Question: which biaxial strain in the (010) plane gives Zn2SeS (Pmn2_1) a density of 4.749 g/cm³, within 0.007 g/cm³? It is answered by runs with PBEsol in the unnamed code. Runs can be done only at -0.8, 0, +0.8 and +1.6 %.

At +0.8 %, the first run gives 4.796 g/cm³.

Known from physics: stretching a crystal usually lowers its density. With the current value too high, the search moves to +1.6 % and obtains 4.751 g/cm³. Here the result meets the target of 4.749 g/cm³ within the tolerance, and the search is finished.